We look for the strain along [111] under uniaxial stress that brings the maximum zone-centre phonon frequency without LO shift of Si (diamond) to 512.11 cm⁻¹, within 0.40 cm⁻¹, calculating each setting with PET-OMat-S in UPET 0.3.1. We can only run the calculations at -1, 0, +1 and +2 %.

We start at +2 % and get 503.66 cm⁻¹. The value from the first run, made at the extreme setting, is too low. With only one direction left, we take 0 % next. The result is 505.90 cm⁻¹. The last step went the right way but not far enough, so we go further, to -1 %. It gives 511.98 cm⁻¹. This meets the target of 512.11 cm⁻¹ within the tolerance. The search is complete.